The lattice parameter c of PbBi5 (P-62m) depends on the pressure. Target: 5.7108 Å, tolerance 0.0100 Å. Each run is a MACE-MPA-0 calculation in MACE. Results can be obtained only for 0, 1.5, 3, 4.5 and 6 GPa.

At 0 GPa, the first calculation gives 5.8272 Å. The value so far is too high. Since pressure usually shortens the lattice parameters, the next setting is 3 GPa. It gives 5.7168 Å. That meets the target of 5.7108 Å within the tolerance. No further runs are needed.